The question here is at which biaxial strain in the (001) plane the volume per atom of K3TaO8 (I-42m) reaches 15.30 Å³, within 0.03 Å³. Calculations with r2SCAN in the unnamed code answer it. Keep in mind that we can only run the calculations at -1.5, -0.75, 0, +0.75 and +1.5 %, so the answer has to be one of those settings.

I started at 0 %, which gives 15.02 Å³. The current result is too low, and stretching a crystal usually gives it more volume. Putting those two together, the next setting to try was +0.75 %. It gave 15.15 Å³. Drawing a straight line through the last two results puts the target at roughly +1.62 %. The closest setting I could use is +1.5 %, and it gives 15.32 Å³. That is close enough to 15.30 Å³, so no further runs were needed.